Searching crystals that contain bismuth for a chosen Young's modulus

Which of 13 crystals that contain bismuth had a Young's modulus of 55.55 GPa, within 4.00 GPa? The Young's modulus was calculated for one candidate at a time with PBE in CP2K. Previous calculations supplied the starting point, namely the formation energy of each candidate, listed here.

```
candidate     structure  formation energy (eV/atom)
Li3Bi             Fm-3m                     −0.5302
YBi           rock salt                     −0.9056
YPdBi      half-Heusler                     −0.9510
GaBiO3              R32                     −1.2202
PbBiSbO6           P312                     −0.8874
Bi2TeO2          I4/mmm                     −0.8458
ScBi          rock salt                     −0.6800
CuAuSnBi           P3m1                     −0.0131
Li6BiSb            R-3m                     −0.5999
Bi4As            I4/mmm                      0.2071
B3BiSbAs           P3m1                      0.5128
BiVO4              P2/m                     −1.5099
Bi5Sb3              R3m                      0.0009
```

Earlier results for crystals that contain bismuth showed that those with a higher formation energy mostly had a lower Young's modulus, and this guided the choice. The calculation for BiVO4, the first candidate, gave 133.86 GPa. With the result too high, the next pick was Li3Bi, whose formation energy was higher at −0.5302 eV/atom. It gave 50.90 GPa. The last two points, on a straight line, placed the target at a formation energy of about −0.5851 eV/atom. Among those left, Li6BiSb with −0.5999 eV/atom came closest. Its result was 57.64 GPa. This was the crystal in question, since its value lay within the tolerance of the target.